**Finding a crystal with a target density among crystals with the half-Heusler structure that contain oxygen**

We want to find, among 10 crystals with the half-Heusler structure that contain oxygen, one with a density of 6.136 g/cm³ (within 0.050 g/cm³). Each candidate is calculated in turn using PBE in GPAW 26.7.0. As a guide, the mean atomic mass of all candidates is listed here.

```json
[
  {"candidate": "MoSO", "mean atomic mass (u)": 48},
  {"candidate": "ZrSeO", "mean atomic mass (u)": 62},
  {"candidate": "ZrHO", "mean atomic mass (u)": 36},
  {"candidate": "ZrSO", "mean atomic mass (u)": 46},
  {"candidate": "ZrTeO", "mean atomic mass (u)": 78},
  {"candidate": "NaAgO", "mean atomic mass (u)": 49},
  {"candidate": "TiSO", "mean atomic mass (u)": 32},
  {"candidate": "CeSO", "mean atomic mass (u)": 63},
  {"candidate": "LaOF", "mean atomic mass (u)": 58},
  {"candidate": "HfSO", "mean atomic mass (u)": 76}
]
```

Earlier results show that, for crystals with the half-Heusler structure that contain oxygen, those with a higher mean atomic mass mostly have a higher density. The choice of candidates follows this.

First up is NaAgO, and its density is 5.271 g/cm³. Since the result is too low, I moved to a crystal with a higher mean atomic mass, namely CeSO (63 u), which gives 5.479 g/cm³. The value is below the target. A crystal with a higher mean atomic mass is needed, so I took HfSO (mean atomic mass of 76 u), and it gives 7.913 g/cm³. To sum up the three runs: the results and the search rule point to a mean atomic mass somewhere between 63 u and 76 u for the crystal we want. Looking through the candidates not yet tried, none has a mean atomic mass in that interval. The best result so far remains 5.479 g/cm³, for CeSO.